At which biaxial strain in the (001) plane does the density of Nb5Ge3 (I4/mcm) reach 8.54 g/cm³ within 0.02 g/cm³? Determined by calculations with r2SCAN in VASP 6.6.1. Of all settings, only -2, -1, 0, +1 and +2 % can be used for runs.

The first run, at 0 %, gives 8.44 g/cm³. It is known that stretching a crystal usually lowers its density. With the value too low, this favours -2 %, which gives 8.65 g/cm³. The last two runs, joined by a straight line, put the target near -1.0 %. At -1 %, the closest setting available: 8.55 g/cm³. The search is complete after three runs, as this result lies within tolerance.